For ZrHf (WC type), the mean nearest-neighbour distance is to reach 3.0336 Å, within 0.0040 Å. The thickness of a film with (11-20) faces needed for this is found with PBE calculations in Quantum ESPRESSO. The available runs are limited to 4.8, 6.4, 8 and 9.6 Å.

At 4.8 Å, the first run gives 2.9736 Å. The opening run used the extreme setting at one end. Its result was too low. So the search moves inward to 8 Å. This gives 3.0341 Å. The result is close enough to the target. The search took two runs.